### Electron affinity as a criterion for choosing among films that contain oxygen

The question considered here is which of 9 films that contain oxygen has an electron affinity of 4.86 eV, within 0.09 eV. The electron affinity is calculated for one candidate at a time with RPBE in SIESTA. For each of the candidates, the band gap is already known from previous calculations and is shown below.

| candidate | crystal structure | film | band gap (eV) |
|---|---|---|---|
| SiGeO4(110) | I4_1md | 4.3 Å | 2.757 |
| Si2Sn3O10(001) | – | 8 Å, Si at the surface | 0.321 |
| Zr3Hf3S4O8(001) | – | 8 Å, S at the surface | 2.091 |
| ZrSiO4(110) | I4_1/amd | 9.4 Å | 4.025 |
| Hf2Sn3O10(001) | – | 8 Å, Hf at the surface | 1.206 |
| Zr3Hf3Se4O8(001) | – | 8 Å, Se at the surface | 1.560 |
| In2O3(10-11) | R-3c | 9.2 Å | 0.739 |
| SnO2(001) | – | 8 Å, Sn at the surface | 0.366 |
| Ta2O5(010) | Cmmm | 13.1 Å | 0.920 |

Earlier results for films that contain oxygen show that those with a larger band gap mostly have a smaller electron affinity. This guides the choice of candidates.

1. The first candidate is SnO2(001), for which the electron affinity comes out as 5.80 eV.
2. Since the value is too high, Hf2Sn3O10(001) is calculated next, its band gap (1.206 eV) being larger. The result is 3.66 eV.
3. According to a linear estimate, a band gap of approximately 0.735 eV should meet the target. The nearest of the remaining crystals is In2O3(10-11), whose band gap is 0.739 eV, and the calculation gives 5.54 eV.
4. A straight line through the preceding two results points to a band gap of about 0.908 eV. The candidate nearest this value is Ta2O5(010) (0.920 eV), for which 4.40 eV is obtained.

The search is concluded with a negative result. According to the results so far and the rule applied, the band gap of the sought crystal ought to lie in the interval from 0.739 eV to 0.920 eV. Every untried candidate lies outside it. The closest value recorded is 4.40 eV, for Ta2O5(010).